Finding the biaxial strain in the (001) plane that gives CeO2 (fluorite) the wanted mean nearest-neighbour distance

For CeO2 (fluorite), I look for the biaxial strain in the (001) plane that brings the mean nearest-neighbour distance to 2.3671 Å, with a tolerance of 0.0020 Å. Each run is an r2SCAN calculation in VASP 6.6.1. I can only run the calculation at the following settings: -1.5, -0.75, 0, +0.75 and +1.5 %.

The first run, at -1.5 %, gives 2.3373 Å. My result is too low at this point. Since stretching a crystal usually moves its atoms apart, the next setting should be 0 %. It gives 2.3534 Å. A linear estimate based on the last two runs gives about +1.28 %. Since +1.5 % is the nearest setting available, I run it and find 2.3705 Å. I now know the target lies between the results at 0 % and +1.5 %. Trying +0.75 %, between those two, I get 2.3619 Å. Between the neighbouring settings +0.75 % and +1.5 % the result passes 2.3671 Å, but neither of them comes within the tolerance. Of the two, +1.5 % is closer, giving 2.3705 Å. If I draw a straight line between them, it meets the target at roughly +1.20 %.